Among 11 crystals that contain cadmium, one with a minimum direct gap of 0.6 eV (within 0.1 eV) is sought. Candidates are calculated one after the other with PBEsol in GPAW.

For each candidate, formation energy is already known from earlier calculations and is listed here:

```
candidate             structure  formation energy (eV/atom)
ZnBeCd4Te4Se2              P3m1                       -0.38
CdCu2SiSe4                  I-4                       -0.35
MgZn2CdS4                    Pm                       -0.92
ZnCdHgS3                   Imm2                       -0.55
MgZnCdTe3                P6_3mc                       -0.51
CdTiO3                     Imma                       -2.29
CdPbTe2                      Cm                       -0.23
NaCdF3         cubic perovskite                       -2.22
ScCdPS                      R3m                       -0.83
Zn3Cd3Te5S                   Cm                       -0.41
Be3CdSe3S                   R3m                       -0.72
```

The choice was guided by a trend seen in earlier results for crystals that contain cadmium: a higher formation energy mostly comes with a smaller minimum direct gap.

The search begins with CdCu2SiSe4. Its minimum direct gap comes out as 0.4 eV. As the result is below the target, MgZnCdTe3 was chosen next for its lower formation energy (-0.51 eV/atom). This gives 1.0 eV. The linear estimate based on the last two points gives a formation energy of about -0.40 eV/atom. Among the candidates not yet calculated, Zn3Cd3Te5S is closest at -0.41 eV/atom. It gives 0.6 eV. This is therefore the crystal that was being looked for, with the target of 0.6 eV met within tolerance.